Screening crystals of space group P4/mmm that contain platinum by mean nearest-neighbour distance

There are 10 crystals of space group P4/mmm that contain platinum to choose from. We want one whose mean nearest-neighbour distance is 2.60 Å, within 0.01 Å, and we calculate one candidate at a time with SCAN in VASP.

We start from what is known. The following table lists the mean atomic mass of each candidate.

| candidate | mean atomic mass (u) |
|---|---|
| NiPt2Ru | 137.5 |
| Pt2WMo | 167.5 |
| Co2Ni9Pt | 70.1 |
| Fe2Ni9Pt | 69.6 |
| TiAlPt2 | 116.3 |
| PtRu | 148.1 |
| FePt | 125.5 |
| Mn2Ni9Pt | 69.4 |
| AuPt | 196.0 |
| PdPt | 150.8 |

A trend from earlier results guides the choice. Among crystals of space group P4/mmm that contain platinum, those whose mean atomic mass is higher mostly have a mean nearest-neighbour distance that is larger. The first candidate is PdPt, which gives 2.75 Å. The value is above the target. We therefore choose TiAlPt2, which has a lower mean atomic mass of 116.3 u, and obtain 2.64 Å. We are above the target, so the next crystal should have a lower mean atomic mass. Co2Ni9Pt fits, with 70.1 u, and gives 2.45 Å. No crystal turned up this time. Taken together, the results and the search rule point to a mean atomic mass between 70.1 u and 116.3 u. Yet every candidate still untried lies outside that interval. So the search closes here, and the best result remains that of TiAlPt2, with 2.64 Å.